The question for GaAlAs2 (P3m1) is at which biaxial strain in the (0001) plane its density reaches 4.64 g/cm³, within 0.01 g/cm³. We answer it with PBEsol calculations in VASP. The choice is restricted to the settings we can actually run, which are -2, -1, 0, +1 and +2 %.

Our first run is at +1 %. It comes out at 4.42 g/cm³.

So far the result is too low. We know that stretching a crystal usually lowers its density, so that points to −1 % as the next setting. It gives 4.56 g/cm³.

A straight line through the last two runs reaches the target at about −2.1 %. The nearest available setting is −2 %, which gives 4.63 g/cm³.

Good enough: it is inside the tolerance band around 4.64 g/cm³, so no further runs are needed.